The question addressed is which strain along [010] under uniaxial stress gives WMoN2 (Imm2) a transverse strain of -0.56 % to within 0.06 %. The answer comes from a series of MACE-MPA-0 calculations in MACE. Calculations are limited to a fixed set of settings, namely -2.4, -1.2, +1.2 and +2.4 %.

The initial run is made at -2.4 % and returns 0.65 %. It is known that a crystal that is stretched in one direction usually shrinks across it. With the value so far too high, the workflow continues on the side this indicates and calculates -1.2 %, which yields 0.30 %. The linear estimate from the last two runs is about +1.7 %. Taking the nearest available setting, +1.2 %, the calculation gives -0.27 %. From the last two points, a linear estimate places the target at roughly +2.4 %. The run at +2.4 %, the closest setting on offer, returns -0.52 %. The value is close enough to the target, and the workflow ends the search at this point.